Which of these 12 crystals that contain carbon has a minimum direct gap of 1.89 eV, give or take 0.10 eV? We go through them one by one, computing the minimum direct gap with r2SCAN in the unnamed plane-wave code. To start with, this is the mean nearest-neighbour distance of each candidate from earlier calculations:

| candidate | mean nearest-neighbour distance (Å) |
|---|---|
| ZrSi4C5 (R3m) | 1.915 |
| Si4GeC (P-1) | 1.999 |
| RbSeCF3 (P2_1/c) | 1.726 |
| CaMgC4 (Cmmm) | 1.610 |
| HfC (P6_3mc) | 2.154 |
| TiSi4C5 (I-4m2) | 1.904 |
| LiCuB2C2 (P-3m1) | 1.849 |
| TiSi2C3 (I-4m2) | 1.918 |
| YAlCO (P6_3mc) | 1.998 |
| Ge2CO6 (C2) | 1.540 |
| InBiC3N6 (R3c) | 1.424 |
| Ge3C5 (P-43m) | 1.777 |

For crystals that contain carbon, earlier results show that the mean nearest-neighbour distance and the minimum direct gap mostly move in opposite directions, with a larger mean nearest-neighbour distance going along with a smaller minimum direct gap, and that guides the search.

1. The first candidate is HfC, with a minimum direct gap of 1.16 eV.
2. The value is too low. The next choice is therefore Si4GeC, which has a smaller mean nearest-neighbour distance of 1.999 Å, and its result is 0.84 eV.
3. Contrary to the rule of thumb, Si4GeC ends up further from the target. Clearly more than the mean nearest-neighbour distance matters, but the search continues. Since that is too low, LiCuB2C2, with a smaller mean nearest-neighbour distance of 1.849 Å, is next. Result: 1.25 eV.
4. The linear estimate from the last two results is a mean nearest-neighbour distance of about 1.615 Å. Of those left, CaMgC4 is nearest, with 1.610 Å, and it comes out at 2.98 eV.
5. Drawing a straight line through the last two points, the target should sit near a mean nearest-neighbour distance of 1.761 Å. The closest remaining candidate is Ge3C5, at 1.777 Å, which gives 1.92 eV.

So the search stops here, since this crystal is the one we were after, found after five runs.